Among 8 crystals of space group I-42d that contain tellurium, we want one with a lattice parameter a of 6.380 Å, accepting a deviation of up to 0.008 Å. The candidates are run one by one with PET-OMat-S+D3(BJ) in UPET.

The mean atomic mass is already known for each candidate and is listed in the table below.

```
candidate,mean atomic mass (u)
Mg2TeSe,64
LiInTe2,94
In2GeTe,107
Zn2TeSe,84
Hg2TeSe,152
MgCdTe2,98
LiAlTe2,72
Cd2TeSe,108
```

Among crystals of space group I-42d that contain tellurium, a higher mean atomic mass has mostly gone together with a larger lattice parameter a in earlier results. That trend helps decide which candidate to try next.

A first run for MgCdTe2 yields 6.459 Å.

Since the value is too high, we picked Zn2TeSe, which has a lower mean atomic mass of 84 u. The result is 5.877 Å.

Drawing a straight line through the last two results, we expect the target at a mean atomic mass of roughly 96 u. LiInTe2, with 94 u, is the nearest remaining candidate and gives 6.378 Å.

The result lies close enough to 6.380 Å, which makes this crystal the one we wanted. The search ended after three runs.